Among 15 crystals that contain gallium, I searched for the one whose mean nearest-neighbour distance is 2.67 Å, with a tolerance of 0.04 Å. I calculated the mean nearest-neighbour distance for each candidate in turn using PBEsol in VASP.

I started from the known mean atomic mass of the candidates, listed below.

```
candidate     structure  mean atomic mass (u)
AgGaS2           Pmn2_1                    60
LiGa2Au         Heusler                    86
Ga2SiGeO7            Cm                    32
Ga2SbP3            P3m1                    59
GaCuS2             Ama2                    49
Ga2IrRu         Heusler                   108
ZnGaInSe4           I-4                    81
Sc2AlGa2N5         C2/m                    33
AlGa2AsP2         I-4m2                    51
Al2GaInAs3P          Pm                    62
Al5GaN6            Amm2                    24
AlGa3Sb4           Pmm2                    90
Al2Ga2AsP3          R3m                    45
GaIn3H12           R-3m                    27
Ce3Ga        Cu3Au type                   123
```

Earlier results for crystals that contain gallium show that those with a higher mean atomic mass mostly have a larger mean nearest-neighbour distance. I used this to guide my choice. The search started with Al2GaInAs3P, whose mean nearest-neighbour distance turned out to be 2.44 Å. This was too low, so I chose a crystal with a higher mean atomic mass next: ZnGaInSe4, whose mean atomic mass is 81 u. It gave 2.46 Å. Because the result was too low, I looked for a higher mean atomic mass and chose AlGa3Sb4 at 90 u. I got 2.65 Å. This crystal matches the target of 2.67 Å within the tolerance, which ended my search.